## Matching a set formation energy across crystals that contain tantalum

The search covers 15 crystals that contain tantalum. Its aim is a formation energy of -0.95 eV/atom, within 0.10 eV/atom. Each step is one calculation with PBEsol in GPAW.

For each candidate, the mean atomic mass is known in advance:

```
candidate            mean atomic mass (u)
Ta2Co3PtRu2 (C2/m)                    117
TaCoRhRu (Pmmm)                       111
TaNb3Se6 (Pm)                          93
TiTaO4 (R-3m)                          49
TaFe3 (Fm-3m)                          87
Ba3Ta4Pb3S16 (C2/m)                    87
Ta3Al5W2 (P4/mmm)                     105
Ba2ScTaO6 (Fm-3m)                      60
TaCoRu2 (P4/mmm)                      111
TaVS5 (P-1)                            56
RbNaTa4O12 (F-43m)                     57
HfTa3C4 (Pmmm)                         96
La2TaNbO8 (P2)                         57
ZrTi2TaO8 (Cmm2)                       41
TaNb2CN2 (Immm)                        68
```

For crystals that contain tantalum, the mean atomic mass and the formation energy tend to rise together. A higher mean atomic mass usually means a higher formation energy. The search uses this pattern. First, TaCoRu2 is calculated. It gives -0.20 eV/atom. The value is too high. The search moves to a lower mean atomic mass. For HfTa3C4, with 96 u, the result is -0.77 eV/atom. The linear estimate from the last two results is a mean atomic mass of roughly 91 u. TaNb3Se6, with 93 u, is the closest of those left, and its result is -0.90 eV/atom. The result for TaNb3Se6 is -0.90 eV/atom. This satisfies the target. In total, three runs were needed.